### Searching among crystals of space group P3m1 for a prescribed effective hole mass

The question is which of 11 crystals of space group P3m1 has an effective hole mass of 0.6 mₑ, to within 0.1 mₑ. The effective hole mass is calculated for one candidate at a time with VASP 6.6.1 at the LDA level.

The table below lists the minimum direct gap of each candidate, taken from calculations carried out previously.

| candidate | minimum direct gap (eV) |
|---|---|
| LiBS2 | 1.35 |
| Zn5HgTe6 | 0.49 |
| ScAl2InN4 | 1.67 |
| Al6Sb5As | 0.40 |
| B6Sb5As | 0.85 |
| TiSi3C4 | 1.05 |
| Mg3ZnSe4 | 1.87 |
| Hf3SnO8 | 3.87 |
| Mg3ZnO4 | 2.18 |
| Mg3ZnS4 | 2.65 |
| Al2GaP3 | 2.03 |

Which candidate to try is decided with reference to crystals of space group P3m1, for which earlier work shows that a larger minimum direct gap is mostly accompanied by a larger effective hole mass.

First in line is Zn5HgTe6, with a calculated effective hole mass of 0.2 mₑ.

The value lies below the target, and LiBS2, whose minimum direct gap of 1.35 eV is larger, is tried next. The result is 0.9 mₑ.

Of the candidates not yet calculated, TiSi3C4, with a minimum direct gap of 1.05 eV, lies nearest to the linear estimate of 0.98 eV. It gives 0.6 mₑ.

The target of 0.6 mₑ is matched to within the tolerance, and the search among the crystals stops here.